Si3N4 (P6_3/m): setting the band gap by strain along [1-100] under uniaxial stress

We want to know at what strain along [1-100] under uniaxial stress the band gap of Si3N4 (P6_3/m) comes to 4.29 eV, give or take 0.01 eV. To find out, we run PBE in VASP. The available settings are -1, 0, +1 and +2 %. Nothing in between can be computed.

The first run, at 0 %, gives 4.25 eV.

Too low so far. To see which way the value moves, we try +1 % and get 4.29 eV.

This value is close enough to the target, and we stop after two runs.